The elastic constant C11 is to be 314 GPa, within 10 GPa, for one of 15 crystals of space group P4/mmm. Candidates are calculated singly with PET-OMat-S, using UPET. The following table lists the volume per atom for each candidate, taken from earlier calculations.

```
candidate   volume per atom (Å³)
Pb4TeSe2S                 30.755
HfZn2Al                   16.517
AlFeCo2                   11.550
ScAlN2                    10.209
Cd2TeS                    25.127
AlPbAsSe                  24.529
Ta6PdPt                   17.393
Mn2CdNi                   14.861
CsRbSn2Br6                40.841
Y6AlGaC2                  23.096
Ta2VMoSi8                 13.994
Mg4As2S                   22.229
MoTeO6                    13.903
SrZnO2                    14.280
Al5Ni3Cu2                 12.465
```

Earlier results suggest that, for crystals of space group P4/mmm, a larger volume per atom usually comes with a lower elastic constant C11, so we choose accordingly. Starting with ScAlN2, the calculated elastic constant C11 is 454 GPa. The result is too high, so a crystal with a larger volume per atom comes next: Mg4As2S, with a volume per atom of 22.229 Å³. It gives 104 GPa. Linearly, the target corresponds to a volume per atom of about 15.017 Å³. Among the remaining crystals, Mn2CdNi, with 14.861 Å³, is nearest. It gives 133 GPa. Below target, so the next candidate has a smaller volume per atom. This is AlFeCo2, at 11.550 Å³, giving 337 GPa. A straight line through the last two results puts the target at a volume per atom of about 11.923 Å³. Of those left, Al5Ni3Cu2 is nearest (12.465 Å³) and gives 178 GPa. Result: no crystal found. On the evidence so far and the rule behind the search, the volume per atom of the crystal sought is expected to lie between 11.550 Å³ and 12.465 Å³. The remaining candidates all fall outside this range. For reference, the closest value was 337 GPa, obtained for AlFeCo2.